Here 8 crystals of space group Im-3m are checked one at a time for a longitudinal speed of sound of 5.400 km/s, to within 0.200 km/s, using SevenNet-l3i5 in SevenNet 0.13.0.

The table below gives the mean atomic mass of each candidate, which is known beforehand.

```
candidate    mean atomic mass (u)
Y4In3Cu                     95.45
CsK3Br4                     71.23
YAl3F12                     24.86
Y4InCu3                     82.64
Cd7Pd3                     110.61
Ti3Ru5                      81.12
Ba4Zr3HfO12                 59.67
Cs3KBr4                     94.68
```

The choice is guided by earlier results for crystals of space group Im-3m. There, crystals with a higher mean atomic mass mostly had a lower longitudinal speed of sound.

We start with CsK3Br4 and get 2.693 km/s.

The value falls short, so we pick YAl3F12, with a lower mean atomic mass of 24.86 u. Its result is 7.572 km/s.

That is above the target. A crystal with a higher mean atomic mass should help, so Ba4Zr3HfO12 (59.67 u) is next, giving 6.470 km/s.

The search stops here without a match. Going by the results so far and the rule behind the search, the crystal we want should have a mean atomic mass between 59.67 u and 71.23 u, but none of the untried candidates falls in that range. The closest result was for Ba4Zr3HfO12, at 6.470 km/s.